This search concerns VMoGe4 (Cmme). We want its longitudinal speed of sound to come to 7.241 km/s, within 0.090 km/s, by choosing the share of Ge replaced by Si. Each setting is calculated with PBEsol in the unnamed plane-wave code. Settings in between cannot be run. The allowed settings are 0, 25, 50 and 87.5 %.

The first setting tried is 87.5 %. It yields 8.247 km/s.

The first run was made at an extreme setting. Its result was too high. That leaves only the settings on one side. The next choice is 50 %, which gives 7.294 km/s. 7.294 km/s at 50 % is within the tolerance. The search is complete after two runs.